We want to find, among 12 crystals of three elements, one with a band gap of 3.25 eV, give or take 0.20 eV. Candidates are calculated one after another with HSE12 in VASP. For the structures, we used geometries relaxed with HSE06.

We already have the mean atomic mass for all the candidates. It is given in the table below.

<table>
<tr><th>candidate</th><th>mean atomic mass (u)</th></tr>
<tr><td>AgInTe2 (I-42d)</td><td>119</td></tr>
<tr><td>SrCu2O2 (I4_1/amd)</td><td>49</td></tr>
<tr><td>ZnGeAs2 (I-42d)</td><td>72</td></tr>
<tr><td>Zr3SnO8 (I-42m)</td><td>43</td></tr>
<tr><td>ZrSn3O8 (I-42m)</td><td>48</td></tr>
<tr><td>Mn2As2O7 (C2/m)</td><td>34</td></tr>
<tr><td>TaNO (P2_1/c)</td><td>70</td></tr>
<tr><td>ZrSnO4 (I-4m2)</td><td>46</td></tr>
<tr><td>AlCuSe2 (I-42d)</td><td>62</td></tr>
<tr><td>Ge2Bi2Se5 (Cm)</td><td>106</td></tr>
<tr><td>TiSiO4 (P6_3mc)</td><td>23</td></tr>
<tr><td>Ga2TeSe2 (P1)</td><td>85</td></tr>
</table>

The choice is guided by earlier results for crystals of three elements, in which candidates with a higher mean atomic mass mostly have a smaller band gap.

We start with Ge2Bi2Se5, which gives 0.77 eV. This is below the target, so we move to a crystal with a lower mean atomic mass, namely AlCuSe2 (62 u), which gives 2.68 eV. The last two results, taken on a straight line, reach the target at a mean atomic mass of approximately 49 u. The candidate closest to this value is SrCu2O2 (49 u), for which the result is 3.69 eV. The results gathered so far, together with the search rule, narrow the mean atomic mass of the wanted crystal to between 49 u and 62 u. As there are no untried candidates in that range, the search ends here. The closest we got was SrCu2O2's value of 3.69 eV.